# A search of crystals of space group R-3m for a given minimum direct gap

Which of 13 crystals of space group R-3m reaches a minimum direct gap of 11.6 eV, within 0.4 eV? Candidates are calculated one after another with G0W0@PBEsol in VASP 6.6.1. Before the calculations, each structure was relaxed with PBEsol.

Mean atomic mass is already known for each candidate:

```
candidate	mean atomic mass (u)
Pb2SeS	131.36
GaAlN2	31.18
KBiS2	78.05
InAlN2	42.45
SrCaF4	33.95
RbBiS2	89.64
LiScS2	29.00
KInS2	54.51
YAlN2	35.98
BaHgTe2	148.28
SrCdF4	46.00
NaHF2	15.50
Al4C3	20.57
```

In earlier results for crystals of space group R-3m, the mean atomic mass and the minimum direct gap mostly move in opposite directions. A candidate with a higher mean atomic mass is therefore expected to have a smaller minimum direct gap. The first candidate is SrCaF4, with a minimum direct gap of 10.5 eV. To raise the value, Al4C3 (mean atomic mass 20.57 u, so lower) is tried: 2.8 eV. The result for Al4C3 moved away from the target, against the rule of thumb. Mean atomic mass is not the only factor. NaHF2 follows, chosen for its lower mean atomic mass of 15.50 u. Result: 11.6 eV. The result lies within the tolerance, so the search stops at this crystal.